## Finding the biaxial strain in the (001) plane that gives Ta2O5 (C2/c) a set density

The biaxial strain in the (001) plane is sought at which the density of Ta2O5 (C2/c) comes to 9.04 g/cm³ (tolerance 0.01 g/cm³). Method: PBEsol in SIESTA 5.4.2. Only the settings -1.5, -1, -0.5 and 0 % are available for runs.

The run at 0 % comes out at 8.87 g/cm³. The value is too low. Since stretching a crystal usually lowers its density, the next setting is -0.5 %, which gives 8.93 g/cm³.

A linear estimate puts the target at about -1.42 %, so -1.5 % is next and gives 9.03 g/cm³. This is within the tolerance of the target, so the search ends.